Among 11 sulfur-doped crystals that contain nitrogen, we seek one with a substitution energy of 1.60 eV, allowing a deviation of 0.09 eV. Each candidate is calculated separately with SevenNet-l3i5, using SevenNet 0.13.0. Earlier calculations supply the distance to the site's neighbours of the candidates, and the table below gathers these values.

| candidate | crystal structure | defect | mean distance to neighbours (Å) |
|---|---|---|---|
| Hf2CN | R-3m | S-doped, cell of 28 atoms | 2.458 |
| Sc3AlN4 | Cmmm | S-doped, cell of 32 atoms | 2.404 |
| LaY2N3 | P-3m1 | S-doped, cell of 24 atoms | 2.711 |
| Ta6CN2 | P-31m | S-doped, cell of 27 atoms | 2.360 |
| Ge3N4 | Fd-3m | S-doped, cell of 28 atoms | 2.307 |
| Ca3SbN | Pm-3m | S-doped, cell of 35 atoms | 3.444 |
| Zr6CN3 | R3 | S-doped, cell of 30 atoms | 2.523 |
| BaSrCa2N2Cl2 | R3m | S-doped, cell of 32 atoms | 2.976 |
| YScAlN3 | P3m1 | S-doped, cell of 24 atoms | 2.423 |
| ScN | rock salt | S-doped, cell of 32 atoms | 2.431 |
| Ti3Nb2N5 | C2/m | S-doped, cell of 30 atoms | 2.371 |

Among sulfur-doped crystals that contain nitrogen, earlier results indicate that a larger distance to the site's neighbours mostly goes with a lower substitution energy, so the search was steered by the distance to the site's neighbours of each candidate.

Calculating S-doped ScN first yields a substitution energy of 0.79 eV. The result is too low. A crystal with a smaller distance to the site's neighbours is chosen next, namely S-doped Ta6CN2, with 2.360 Å, and the calculation gives 1.72 eV. According to a linear estimate based on the last two results, a distance to the site's neighbours of about 2.369 Å should meet the target. Of the remaining candidates, S-doped Ti3Nb2N5 lies closest at 2.371 Å, and the calculation returns 1.38 eV. For this search, the expected distance to the site's neighbours lay between 2.360 Å and 2.371 Å, as indicated by the results so far and by the rule used to choose candidates. Since no untried candidate has a distance to the site's neighbours in that window, the search was ended there. The closest value came from S-doped Ta6CN2, at 1.72 eV.